Searching crystals that contain indium for a target longitudinal speed of sound

Which of 8 crystals that contain indium has a longitudinal speed of sound of 3.98 km/s, within 0.02 km/s? We calculate the longitudinal speed of sound for one candidate at a time, with PET-MAD-S 1.6 in UPET 0.3.1.

Each candidate comes with a known mean atomic mass, listed below.

```
candidate           mean atomic mass (u)
InAs (rock salt)                   94.87
InCuSeS (Pm)                       72.35
GaInCu2Se4 (I-42m)                 78.44
Y2ScZn8In (Pmm2)                   71.72
AlGaInSb3 (Cm)                     96.13
In3AsPN (Imm2)                     77.39
GaIn2BiSb2 (Cm)                   125.31
In5SbAs2P2 (Imm2)                  90.77
```

For crystals that contain indium, earlier results link the two properties: when the mean atomic mass is higher, the longitudinal speed of sound is mostly lower. We choose candidates with this in mind.

Candidate one is InCuSeS. The calculation gives 4.23 km/s. The result lies above the target. The next candidate needs a higher mean atomic mass. We take GaInCu2Se4 (78.44 u) and get 4.09 km/s. Above the target. Next comes In5SbAs2P2, with a higher mean atomic mass of 90.77 u. It gives 4.13 km/s. The rule of thumb fails for In5SbAs2P2. Its value moves the wrong way. The mean atomic mass explains only part of the trend. The search continues. We need a lower value, so we move to a higher mean atomic mass. AlGaInSb3 has 96.13 u and gives 3.97 km/s. This is the crystal we are looking for, so the search ends.